Finding a crystal with a chosen maximum zone-centre phonon frequency without LO shift among crystals that contain phosphorus

Our task is to find, among 13 crystals that contain phosphorus, a crystal with a maximum zone-centre phonon frequency without LO shift of 424 cm⁻¹, within 30 cm⁻¹. Each candidate gets its own PBE calculation in VASP.

Here is the volume per atom for each candidate, taken from earlier calculations.

| candidate | volume per atom (Å³) |
|---|---|
| KZnP (P6_3/mmc) | 24.962 |
| In4AsP2N (R3m) | 24.475 |
| GaIn2As2P (I-4m2) | 26.579 |
| ScPO4 (I4_1/amd) | 10.805 |
| In5AsP4 (Imm2) | 27.036 |
| GaCuPCl (R3m) | 21.003 |
| AlGa2In2P5 (R3m) | 23.022 |
| Ga2PN (P3m1) | 16.139 |
| Li2NbPO6 (R3) | 9.849 |
| Al8AsP7 (Pmm2) | 21.175 |
| BeCdSi2P4 (I-4) | 19.158 |
| InBPN (R3m) | 14.155 |
| MgGa2P2 (P6_3/mmc) | 19.692 |

For crystals that contain phosphorus, earlier results tell us something useful: when the volume per atom is larger, the maximum zone-centre phonon frequency without LO shift is mostly lower. So we let the volume per atom steer the search.

We try KZnP first and find 307 cm⁻¹.

The result is below the target, so we go for a smaller volume per atom. With AlGa2In2P5, at 23.022 Å³, we get 434 cm⁻¹.

That is the one we want, so we stop the search after two runs.